Goal: a shortest interatomic distance of 2.960 Å for Li (bcc), within 0.002 Å, set by uniaxial strain along z. All runs are PBEsol calculations in the unnamed plane-wave code. Permitted settings for the runs are -3, -2.5, -2, -1.5, -1, -0.5, 0, +0.5, +1, +1.5 and +2 %. Intermediate values are not available.

The search begins at 0 %, with a result of 2.974 Å. The current value is too high, and stretching a crystal usually moves its atoms apart. The search therefore moves to -1.5 %. The result there is 2.959 Å. This is close enough to 2.960 Å. The search is complete.